We want to find which of 12 crystals of space group C2/m has a band gap of 3.49 eV, within 0.10 eV. We calculate the band gap for one candidate at a time with vdW-DF-cx in SIESTA 5.4.2. For the geometry, we rely on a prior relaxation with PBEsol.

The following table gives the mean atomic mass for each candidate, which is known before the search.

| candidate | mean atomic mass (u) |
|---|---|
| Co5Pd3 | 76.7 |
| Y2Ge2O7 | 39.6 |
| YSc2GaN4 | 38.1 |
| ScIn2Cu3O6 | 46.8 |
| CoCu | 61.2 |
| LiNbO3 | 29.6 |
| Co2NiSi6 | 38.3 |
| MgZnO2 | 30.4 |
| NbAlO4 | 30.6 |
| In2Ag3BiO6 | 71.5 |
| MnIr | 123.6 |
| AlIn3Cu4O8 | 47.1 |

The choice follows a trend from earlier results. In crystals of space group C2/m, the band gap is mostly smaller when the mean atomic mass is higher. The search opens with Co2NiSi6, which gives 0.00 eV. This is below the target, so we pick a crystal with a lower mean atomic mass next: MgZnO2, with a mean atomic mass of 30.4 u. It gives 2.33 eV. The value falls short of the target. We therefore try LiNbO3, which has a lower mean atomic mass of 29.6 u, and obtain 3.57 eV. The result falls within the tolerance, so this is the crystal the search is after.